So, for Si5Ge3Sn2 (R3m): which biaxial strain in the (0001) plane brings its mean nearest-neighbour distance to 2.4775 Å, to within 0.0006 Å? We'll work it out with GFN1-xTB, using tblite 0.8.0. We can only run it at -1.5, -0.75, 0, +0.75 and +1.5 %, so those are the settings to pick from.

At 0 %, the result is 2.4745 Å. The value so far is too low, and we know that stretching a crystal usually moves its atoms apart. That points us to +0.75 %, which gives 2.4777 Å. This result meets the target within the tolerance, and with two runs made, we're finished.